## Searching crystals of space group R3 for a wanted minimum direct gap

Question: which of the 12 crystals of space group R3 reaches a minimum direct gap of 4.777 eV, within 0.100 eV? It is answered by calculating one candidate at a time with r2SCAN in VASP 6.6.1. The formation energy of each candidate is known from earlier calculations:

```
candidate    formation energy (eV/atom)
ScGa5N6                           −0.85
MgCdGeSnO6                        −1.96
Ag6SbPS6                          −0.19
LaLuYScO6                         −3.77
YAl2GaO6                          −3.10
NaZr2BiO6                         −2.87
SrHfFe2O6                         −2.64
LuAl2GaO6                         −3.11
Ag3SI                             −0.22
Zn2Ge2N3Cl3                       −0.38
TaNbAg2O6                         −2.19
La2ScInO6                         −3.34
```

Guide for the choice: in earlier results for crystals of space group R3, the minimum direct gap is mostly smaller where the formation energy is higher.

Candidate one, Ag3SI, has a minimum direct gap of 1.405 eV.

Since the value is too low, the search moves to a lower formation energy. The choice is La2ScInO6 (−3.34 eV/atom), which gives 4.975 eV.

From the last two results, a linear estimate points to a formation energy of about −3.17 eV/atom. Of the remaining crystals, LuAl2GaO6, at −3.11 eV/atom, is nearest. It gives 4.846 eV.

This is the crystal that was looked for, so the search ends here.